Suppose we want the Fermi velocity of MnCu3 (Cmmm) to be 4.554 ×10⁵ m/s, give or take 0.005 ×10⁵ m/s. What strain along [010] under uniaxial stress is needed? Calculations with PBE, using SIESTA, will tell us. Note for beginners: the structures were not relaxed with the same method. That step was done beforehand with PBEsol. Each calculation has to use one of the settings listed here: -1.5, -0.75, 0, +0.75 and +1.5 %.

Starting at 0 %, we obtain 4.526 ×10⁵ m/s.

That is too low, and a single run cannot tell us which way to go, so we make a second run at -0.75 %. It gives 4.504 ×10⁵ m/s.

The last two runs define a straight line, which crosses the target near +0.95 %. The closest setting on offer is +0.75 %. It gives 4.554 ×10⁵ m/s.

We have found it: +0.75 % gives 4.554 ×10⁵ m/s, close enough to 4.554 ×10⁵ m/s.